One by one, 13 crystals that contain oxygen can be calculated with PBEsol in Quantum ESPRESSO 7.5. The question is which of them has a band gap of 3.37 eV, within 0.10 eV. Earlier calculations give the formation energy of each candidate, as listed below.

| candidate | structure | formation energy (eV/atom) |
|---|---|---|
| SrHf2PbO6 | I-42m | −3.035 |
| RbLaSn2O6 | P4/mmm | −2.160 |
| HfWSn2O8 | Pmmm | −2.145 |
| TaMoO4 | Cmmm | −2.302 |
| Cu3AgO2 | R-3m | −0.333 |
| LaScAlInO6 | I-4 | −2.872 |
| Hf2Pb3O7 | I4/mmm | −2.317 |
| Li2NbAuO4 | P-6m2 | −1.536 |
| Mg3SO2 | P-3m1 | −2.150 |
| TiRuPb2O6 | P4/mmm | −1.696 |
| Li2TaBiO6 | R3 | −1.993 |
| Ba3CaZr4O12 | P-42m | −3.362 |
| LaScAl2O6 | R32 | −3.297 |

Earlier results for crystals that contain oxygen show that those with a higher formation energy mostly have a smaller band gap. This guides the choice of the next candidate. We begin with Cu3AgO2. Its band gap comes out as 0.73 eV. Since the result is too low, the search turns to Li2TaBiO6, whose formation energy is lower at −1.993 eV/atom. Its result is 1.59 eV. That is too low, so the next candidate should have a lower formation energy: SrHf2PbO6, at −3.035 eV/atom. It gives 3.44 eV. That matches the target of 3.37 eV within the tolerance, so the search ends with this crystal.